The question was at which share of Ca replaced by Sr the mean nearest-neighbour distance of Ca2ZnN2 (I4/mmm) reached 2.0144 Å, within 0.0030 Å. It was answered with LDA calculations in GPAW 26.7.0. Runs were available for 0, 25, 50, 75 and 100 %, and only for these.

The search began at 75 %, which gave 2.0559 Å. A second run was made at 25 %, because the value was too high and one run did not show the direction. This run gave 2.0281 Å.

Taking a straight line through the previous two runs, the target lay at about 0 %. 0 % was the nearest setting available and gave 2.0162 Å. Since this met the target within the tolerance, the search was complete after three runs.

The following table records every run in the order it was made.

```
share replaced (%)  mean nearest-neighbour distance (Å)
75                                               2.0559
25                                               2.0281
0                                                2.0162
```